## Finding the wanted estimated Vickers hardness among crystals that contain aluminium

The question is which of 11 crystals that contain aluminium has an estimated Vickers hardness of 4.90 GPa, within 0.10 GPa. I calculate the estimated Vickers hardness with WC in SIESTA 5.4.2, one candidate at a time.

Earlier calculations give the mean nearest-neighbour distance for each candidate, listed below.

| candidate | structure | mean nearest-neighbour distance (Å) |
|---|---|---|
| Al3InP4 | P-43m | 2.4070 |
| AlSb | wurtzite | 2.6778 |
| AlInAs2 | I-42d | 2.5127 |
| AlP | zinc blende | 2.3798 |
| GaAlSb2 | P3m1 | 2.6693 |
| Al2AsP | R3m | 2.4055 |
| InAlSb2 | I-42d | 2.7145 |
| AlAs | zinc blende | 2.4731 |
| GaAlP2 | P-4m2 | 2.3747 |
| Al2SbAs | P3m1 | 2.5332 |
| AlSb | Pa-3 | 2.6619 |

For crystals that contain aluminium, earlier results show the estimated Vickers hardness mostly falling as the mean nearest-neighbour distance rises. I use this to pick the next candidate.

My first calculation is for Al2AsP and gives 6.36 GPa. Too high, so I move to a larger mean nearest-neighbour distance. AlInAs2 has 2.5127 Å and comes out at 4.95 GPa. It falls within the tolerance, so this crystal is the one, found after two runs.